## Finding a given formation energy among crystals of space group Pmm2 that contain oxygen

A formation energy of -2.6456 eV/atom, within 0.0300 eV/atom, is sought among 8 crystals of space group Pmm2 that contain oxygen. The formation energy of each candidate is obtained separately from a SevenNet-0 calculation in SevenNet 0.13.0. Earlier calculations give the volume per atom of each candidate, as listed in the table below.

| candidate | volume per atom (Å³) |
|---|---|
| Zr2HfTiO8 | 11.2 |
| Ca2NbBiO6 | 17.0 |
| Sr2TaBiO6 | 17.5 |
| RbLiTa2O6 | 13.2 |
| Ba2NbBiO6 | 18.3 |
| ZrHf2TaO8 | 11.2 |
| TiPbSeO2 | 18.4 |
| Sr2NbBiO6 | 17.6 |

The choice is guided by earlier results for crystals of space group Pmm2 that contain oxygen, in which the volume per atom and the formation energy mostly rise together.

First to be calculated is TiPbSeO2, which comes out at -1.7349 eV/atom. To bring the result down, a crystal with a smaller volume per atom is needed, and RbLiTa2O6, with a volume per atom of 13.2 Å³, gives -2.6416 eV/atom. This meets the target of -2.6456 eV/atom within the tolerance, so this crystal is the match, after two runs.